# Search over pressure for a target volume per atom in ZnF2 (rutile)

The search described below seeks the pressure at which ZnF2 (rutile) has a volume per atom of 11.716 Å³, within 0.070 Å³, with every run done with PBE in GPAW. Runs are available at 0, 4, 8 and 16 GPa and at no other settings, which means the setting in question can only be one of these.

The first run, at 0 GPa, gives 12.169 Å³. It is known that pressure lowers the volume per atom. With the current value too high, this pointed the search toward 8 GPa, and the run there gave 11.362 Å³.

A straight line through the last two runs reaches the target at about 4.5 GPa, so the nearest available setting, 4 GPa, is taken next and gives 11.726 Å³. This lies within the tolerance, so the search ends here after three runs.

Taken together, the runs described above are summarized below in the order of their execution.

```
pressure (GPa)	volume per atom (Å³)
0	12.169
8	11.362
4	11.726
```